# Screening of crystals of four elements for a target minimum direct gap

Which of 12 crystals of four elements has a minimum direct gap of 3.89 eV, within 0.10 eV? Candidates are calculated one after another with mBJ, run in VASP. The crystal structures had been relaxed with a different method, LDA, before these calculations.

Listed below is the mean atomic mass of each candidate, known beforehand.

```
candidate   structure  mean atomic mass (u)
Cd2Sn2Se3S        R3m                    91
SnPbTeS           R3m                   121
Ba2ZrTiO6       Fm-3m                    51
TiSnPb2O6        I4/m                    68
ZrSnPb2O6         R3m                    72
Zn2Al3GaO8         Cm                    29
SiSnCO6            P2                    28
SrCaSn2O6       I-42m                    46
SiSnPbO6           P2                    50
SrTi2SnO6       Fm-3m                    40
Mg4ZnCdO6        P2/m                    31
Zr2TiSiO8        Pmm2                    32
```

Among crystals of four elements, a higher mean atomic mass has mostly gone with a smaller minimum direct gap in earlier results. The choice is guided by this.

First candidate: Cd2Sn2Se3S. Result: 0.94 eV. To bring the result up, SiSnCO6 is calculated next, with a lower mean atomic mass of 28 u. It gives 5.22 eV. To bring the result down, Ba2ZrTiO6 is calculated next, with a higher mean atomic mass of 51 u. It gives 3.41 eV. The last two results, joined by a straight line, point to a mean atomic mass of about 45 u. Nearest among those left is SrCaSn2O6 (46 u), which gives 3.87 eV. This crystal meets the target. The search was completed in four runs.